## Picking out one of the crystals of space group Pmc2_1 that contain nitrogen by its density

Our goal is a density of 6.2 g/cm³, within 0.1 g/cm³, among 12 crystals of space group Pmc2_1 that contain nitrogen. We compute the density of one candidate after another with PET-OMAD-S in UPET.

The mean atomic mass is known for all candidates. The table collects it.

| candidate | mean atomic mass (u) |
|---|---|
| TaNbN2 | 75 |
| Zn3MoN4 | 44 |
| AlGaPN | 35 |
| SiGeSn2N4 | 49 |
| Ga3AlN4 | 37 |
| AlTlPN | 69 |
| GaAlN2 | 31 |
| AlBN2 | 16 |
| GaInN2 | 53 |
| ScInN2 | 47 |
| GaInSbN | 80 |
| InAlN2 | 42 |

For crystals of space group Pmc2_1 that contain nitrogen, earlier results link a higher mean atomic mass to a higher density in most cases. We let this steer the search.

For ScInN2, our first candidate, the density is 5.3 g/cm³. The value is too low. Next comes GaInN2, whose mean atomic mass of 53 u is higher, and it gives 6.6 g/cm³. Linear estimate: a mean atomic mass of about 51 u. Among the remaining crystals, SiGeSn2N4 (49 u) comes nearest, and its result is 6.2 g/cm³. That value matches the target, 6.2 g/cm³, and the search ends after three runs.